# Adjusting the biaxial strain in the (001) plane to obtain a chosen volume per atom for In4TeSeS2 (Pm)

At which biaxial strain in the (001) plane does the volume per atom of In4TeSeS2 (Pm) come to 25.372 Å³, within 0.040 Å³? This question is answered here with PBEsol calculations in VASP. Only the settings -2.25, -1.5, -0.75 and 0 % were available for the runs.

The first run, at 0 %, gives 25.964 Å³.

It is known that stretching a crystal usually gives it more volume. As the current value was too high, this pointed towards −0.75 %, and that run returned 25.663 Å³.

The last two runs give a straight line that meets the target at roughly −1.48 %, and the run at the closest available setting, −1.5 %, gives 25.368 Å³.

This meets the target of 25.372 Å³ within the tolerance, which brought the search to an end.